The target is an in-plane stress of −3.270 GPa for BaCaTi2O6 (Pmm2), with a tolerance of 0.500 GPa. The setting varied is the biaxial strain in the (100) plane. Each run uses HSE06 in the unnamed code. Calculations are available only at -2.4, -1.2, +1.2 and +2.4 %.

At +1.2 %, the first run gives 1.952 GPa. A result that is too high calls for a change of setting. The change is chosen because more stretching needs more tensile stress. −1.2 % is taken next. It yields −2.929 GPa. The tolerance is met. The search took two runs in total.